## Hunting for a particular density among crystals that contain niobium

Which of 13 crystals that contain niobium has a density of 12.4 g/cm³, to within 0.2 g/cm³? To find out, the density is calculated for one candidate at a time with PET-OMat-S in UPET. What we do know beforehand is the mean atomic mass of every candidate, as follows.

| candidate | structure | mean atomic mass (u) |
|---|---|---|
| Nb2AlN | P6_3/mmc | 57 |
| TiNb2N3 | P-3m1 | 46 |
| NbCrMo2N4 | P2/m | 49 |
| Ta2NbW3C6 | Cm | 90 |
| TaNbO4 | I4_1md | 56 |
| TaNbWC3 | I4mm | 82 |
| TaNbMo2P4 | Pmm2 | 74 |
| NbVAg2O6 | R3 | 46 |
| TiNbCoSi2 | I-4m2 | 51 |
| Nb3Mn3Al2 | R3m | 62 |
| TaNbGa2N4 | P-6m2 | 59 |
| HfTi2NbSi4 | Pmmm | 60 |
| NbMo2 | cubic Laves | 95 |

For crystals that contain niobium, past results indicate that the mean atomic mass and the density tend to rise together. A higher mean atomic mass therefore points to a higher density, which informs the next choice.

For TaNbO4, the first crystal calculated, the density is 7.7 g/cm³. To bring the value up, the next choice has a higher mean atomic mass: Ta2NbW3C6, at 90 u, giving 13.5 g/cm³. A straight line through the last two points suggests a mean atomic mass near 84 u. Of those left, TaNbWC3 (82 u) comes closest, and yields 12.4 g/cm³. That settles it: this is the crystal that meets the target of 12.4 g/cm³.